Locating a chosen elastic constant C12 among crystals that contain tin

We ask which of 12 crystals that contain tin has an elastic constant C12 of 20.70 GPa, within 3.00 GPa. We compute the elastic constant C12 for one candidate at a time with PBE+D3(BJ) in VASP.

The table gives the volume per atom of the candidates, taken from earlier calculations.

```
candidate          volume per atom (Å³)
ZrSnS4 (P-3m1)                     22.1
PtSnS4 (P3m1)                      20.5
Sn3SeS5 (P3m1)                     23.0
HfSn3Se6S2 (P3m1)                  24.6
SnO2 (P6_3mc)                      13.3
CuSnO2 (P4mm)                      15.3
SnPbBr6 (R3)                       34.1
Sn2TeSeS2 (P3m1)                   25.1
SnTeSe (P3m1)                      27.1
SnO2 (P4_2/mnm)                    12.4
GeSnSe3S (P3m1)                    23.2
SnS2 (CdI2 type)                   22.5
```

Previous results on crystals that contain tin indicate that the elastic constant C12 is mostly lower where the volume per atom is larger. The search relies on this trend.

Our first candidate, SnO2 (P4_2/mnm), yields 154.37 GPa. The result is too high. We therefore pick a crystal with a larger volume per atom: SnPbBr6, at 34.1 Å³. It gives 11.48 GPa. This falls short of the target. The next candidate has a smaller volume per atom. We choose SnTeSe, with 27.1 Å³, which yields 39.28 GPa. A total of three runs did not yield the wanted crystal. The search rule, together with these results, points to a volume per atom between 27.1 Å³ and 34.1 Å³. None of the untried candidates has a volume per atom within these bounds. The result closest to the target was that of SnPbBr6, at 11.48 GPa.